## Finding the pressure that gives NbN (WC type) a chosen volume per atom

The question now is at which pressure the volume per atom of NbN (WC type) reaches 10.60 Å³, to within 0.02 Å³. I answer it with PBE calculations in CP2K. I can only run the calculation at 0, 3, 6, 9 and 12 GPa, so I will restrict the search to these settings.

The first run, at 6 GPa, gives 10.75 Å³.

So far the result is too high, and I know that pressure lowers the volume per atom. That points me to 9 GPa. It gives 10.65 Å³.

I have not gone far enough yet, although the direction is right. At 12 GPa I get 10.56 Å³.

I end the search without a match. Settings 9 GPa and 12 GPa bracket 10.60 Å³, yet both miss it by more than the tolerance. I report 12 GPa, the closer one, with 10.56 Å³, and note that linear interpolation puts the target near 10.7 GPa.